At which biaxial strain in the (110) plane does the band gap of ZrSO (P4/nmm) come to 0.470 eV? The tolerance is 0.006 eV. To answer this, I ran PBEsol calculations in the unnamed plane-wave code. Results can be computed for -3.6, -2.4, -1.2 and 0 %, but not for any other setting.

The first run, at -2.4 %, gives 0.501 eV. This value is too high. One run does not show which way to go. So a second run is made at 0 %. It gives 0.595 eV.

I drew a straight line through the last two results. It meets the target at about -3.2 %. The nearest setting is -3.6 %, which gives 0.470 eV. This value is close enough to 0.470 eV. No further runs are needed.

All runs are collected in the following table. They appear in the order in which they were done.

```
strain (%)  band gap (eV)
-2.4                0.501
0                   0.595
-3.6                0.470
```